For Hf3Te2Se2S2 (C2), we search for the share of Hf replaced by Zr that brings the lattice parameter c to 6.4747 Å within 0.0020 Å. Each run is an rVV10 calculation in the unnamed code. Keep in mind that calculations can be run only at 0, 33.3, 66.7 and 100 %, so the answer has to be one of these settings.

The search begins at 0 %, with a result of 6.5161 Å. Because the first run already sat at the end of the range and came out too high, every remaining setting lies on one side of it. We therefore continued with 33.3 % and obtained 6.5042 Å. The result moved toward the target without reaching it. Going further, to 66.7 %, gives 6.4932 Å. We moved in the right direction, but not far enough. The next run is at 100 %, further on, and gives 6.4743 Å. Since this is within the tolerance, we stop here.